Which of 11 crystals that contain silicon has a band gap of 0.97 eV, within 0.20 eV? To answer this, the band gap is calculated for one candidate at a time with HSE06@PBE in GPAW 26.7.0. All crystal structures were relaxed beforehand with PBEsol.

For every candidate, the mean atomic mass is known in advance:

```
candidate,mean atomic mass (u)
SiGeSnO6 (P2),35.0
HfSiC2 (Cm),57.6
Li2SiSnCO7 (P2_1/m),23.7
BeAg2SiO4 (Pc),39.6
SiGeSnS6 (P2),45.8
Si7Ge9 (Pm),53.1
SiO2 (P6_422),20.0
ZnCdSi2S6 (R3),42.6
SiGeSnSe6 (P2),77.0
Si4Ge3SnC8 (R3m),34.1
SiGeSn2O8 (Cmmm),38.8
```

Earlier results for crystals that contain silicon show that those with a higher mean atomic mass mostly have a smaller band gap. This trend, which holds for crystals that contain silicon, guides the choice of candidates. First, SiGeSn2O8 is calculated, giving a band gap of 3.31 eV. The value is too high. A crystal with a higher mean atomic mass is taken next, HfSiC2 (57.6 u), and gives 1.50 eV. Since the result exceeds the target, SiGeSnSe6 is chosen next for its higher mean atomic mass of 77.0 u. Its value is 1.05 eV. This crystal matches the target within the tolerance and is the one sought.